Finding a suitable formation energy among crystals that contain sulfur

This page records a search among 11 crystals that contain sulfur for a formation energy of -0.73 eV/atom (tolerance 0.02 eV/atom). Each candidate was calculated individually with PBEsol as implemented in VASP 6.6.1.

Each candidate is listed below together with its known mean atomic mass.

```
candidate	mean atomic mass (u)
Hg2Pb2SeS3 (P3m1)	123.84
Ni4P3S5 (R3)	40.67
Pt2Sn2Te2Se3S3 (Pm)	101.32
Cd3TeSeS (Pmm2)	95.98
Hg3Pb2S5 (I-4m2)	117.65
SnPb4S5 (I4/mmm)	110.78
LiGaS2 (I-42d)	35.20
NaLiS3 (Cmc2_1)	25.22
ZnInCdCuS4 (I-4)	60.55
Na4AuBiS4 (C2/m)	62.61
Si2SnS5O (P1)	39.02
```

For crystals that contain sulfur, earlier results indicate that the formation energy is mostly higher where the mean atomic mass is higher. The choice of candidates follows this tendency.

The first candidate is Na4AuBiS4, whose formation energy comes out as -0.65 eV/atom. As the result exceeds the target, the search moves to a lower mean atomic mass. The next candidate, ZnInCdCuS4 (60.55 u), yields -0.61 eV/atom. Contrary to the rule of thumb, the result for ZnInCdCuS4 moved away from the target, so the mean atomic mass is evidently not the only factor. The search continues. The next candidate is Ni4P3S5, selected for its lower mean atomic mass of 40.67 u, since the previous value was too high. Its result is -0.44 eV/atom. Against the rule of thumb, Ni4P3S5 takes the result further from the target. This indicates that the mean atomic mass does not account for everything, and the search is continued. The next candidate is NaLiS3, selected for its lower mean atomic mass of 25.22 u, since the previous value was too high. Its result is -0.73 eV/atom. The result falls within the tolerance, so this crystal is the one that was looked for, and the search ends after four runs.